Finding the share of S replaced by Se that gives ZrTiS6 (Pm) the wanted density

Question: at which share of S replaced by Se does ZrTiS6 (Pm) reach a density of 3.842 g/cm³, to within 0.100 g/cm³? The answer comes from rVV10 calculations run in the unnamed code. The available runs cover 0, 33.3, 50, 83.3 and 100 %, and nothing in between or beyond.

We start at 0 %, which gives 3.389 g/cm³. At the end of the range, the first run gave a value that is too low. That leaves settings on one side only. Next is 50 %, which gives 4.475 g/cm³. Drawing a straight line through the last two results puts the target near 21 %. The nearest setting we can use is 33.3 %, with a result of 4.137 g/cm³. The search ends without a match. The target of 3.842 g/cm³ falls between the results for 0 % and 33.3 %, two neighbouring settings, and neither comes close enough. The nearest is 33.3 % at 4.137 g/cm³, and a linear estimate puts the target at about 20 %.